The aim here is to find the biaxial strain in the (110) plane at which NiSi2 (fluorite) has a Fermi velocity of 6.519 ×10⁵ m/s, within 0.020 ×10⁵ m/s. The Fermi velocity was calculated with PBE in VASP 6.6.1. Runs could be performed only at -2.4, -1.6, -0.8 and 0 %.

The search begins at 0 %, with a result of 6.914 ×10⁵ m/s. Because the first run was made at an extreme setting and its value came out too high, the search can move in one direction only. With -0.8 %, the result is 6.753 ×10⁵ m/s. A straight line through the last two runs reaches the target at about -1.96 %. The nearest available setting is -1.6 %, which gives 6.594 ×10⁵ m/s. The value approached the target without reaching it, so the next run is further along, at -2.4 %. This yields 6.532 ×10⁵ m/s. This value is close enough to the target of 6.519 ×10⁵ m/s, and no further runs are needed.